# A target substitution energy among tin-doped crystals

Using r2SCAN+rVV10 in the unnamed code, we calculate the substitution energy of 14 tin-doped crystals one at a time until one comes to 6.103 eV, within 0.200 eV. Earlier calculations provide the distance to the site's neighbours of every candidate. We collect them in the following table.

```
candidate	crystal structure	defect	mean distance to neighbours (Å)
SiBi4Te7	P-3m1	Sn-doped, cell of 48 atoms	3.13
Zn2AlCuTe4	I-42m	Sn-doped, cell of 40 atoms	2.90
Ga6P5N	Cm	Sn-doped, cell of 36 atoms	2.26
HgSe	P3_221	Sn-doped, cell of 24 atoms	2.87
YScInN3	Imm2	Sn-doped, cell of 54 atoms	2.29
AlInB2P4	Amm2	Sn-doped, cell of 32 atoms	2.47
SrAgBiSe3	P2_1/m	Sn-doped, cell of 24 atoms	2.88
ZrO2	P2_1/c	Sn-doped, cell of 24 atoms	2.15
AlGa3O6	R3	Sn-doped, cell of 40 atoms	2.15
AlGa3P4	P-43m	Sn-doped, cell of 32 atoms	2.52
Sc2O3	C2/m	Sn-doped, cell of 30 atoms	2.09
SrAlGaS4	P4/nbm	Sn-doped, cell of 28 atoms	2.54
InAg3	Cu3Au type	Sn-doped, cell of 32 atoms	2.95
FeSi	CsCl type	Sn-doped, cell of 32 atoms	2.46
```

Previous results for tin-doped crystals point to a simple trend, in which those with a larger distance to the site's neighbours mostly have a lower substitution energy. The choice of candidates follows this trend.

Our first choice is Sn-doped HgSe. Its substitution energy is 0.038 eV.

To bring the result up, we choose Sn-doped Sc2O3, whose distance to the site's neighbours is smaller at 2.09 Å. The calculation gives 7.159 eV.

From the last two results, a straight line reaches the target at a distance to the site's neighbours of about 2.21 Å. We take Sn-doped Ga6P5N (2.26 Å), the nearest remaining candidate, and get 1.157 eV.

The value is too low. Sn-doped ZrO2 has a smaller distance to the site's neighbours, namely 2.15 Å, so it comes next, giving 6.083 eV.

This is the crystal we were looking for, and the search ends here.